A wanted longitudinal speed of sound among crystals of space group R-3m

The search covers 11 crystals of space group R-3m and looks for a longitudinal speed of sound of 3.51 km/s ± 0.20 km/s. Each candidate gets its own PBEsol calculation in VASP. Already known for each candidate is the mean atomic mass, listed here:

| candidate | mean atomic mass (u) |
|---|---|
| B | 10.81 |
| Ga3InCd2O8 | 48.34 |
| YSc2InN4 | 43.71 |
| Cs2CdS2O6 | 48.94 |
| Bi4Te2Se | 167.16 |
| CsYTe2 | 119.25 |
| MgPd | 65.36 |
| Mg2GaIn3O8 | 42.20 |
| Bi | 208.98 |
| Nb2MoB6 | 38.51 |
| SrPbSe2 | 113.19 |

Earlier results for crystals of space group R-3m show a trend: as the mean atomic mass grows, the longitudinal speed of sound mostly falls. This trend steers the choice of the next candidate. The search begins with Bi, whose longitudinal speed of sound is 2.41 km/s. That is too low, so the next candidate has a lower mean atomic mass: Bi4Te2Se, at 167.16 u. It gives 2.89 km/s. The last two results, joined by a straight line, call for a mean atomic mass near 113.14 u. Among the candidates left, SrPbSe2 at 113.19 u comes nearest and gives 3.67 km/s. That is within the tolerance, so this crystal is the one sought. The search stops here.